Calculations with SevenNet-l3i5+D3(BJ) in SevenNet are used to find the share of Zn replaced by Mg that brings the lattice parameter a of Zn8TeSeS6 (Cm) to 26.8051 Å, within 0.0500 Å. Calculations are available only at the following settings: 0, 25, 62.5, 87.5 and 100 %.

Starting at 62.5 %, the value comes out as 27.0527 Å.
The value is too high. With only one run the direction is unknown, so a second run follows at 0 %, giving 26.4830 Å.
Drawing a straight line through the last two results puts the target near 35 %. At 25 %, the nearest setting, the value is 26.7783 Å.
This is within the tolerance, which ends the search after three runs.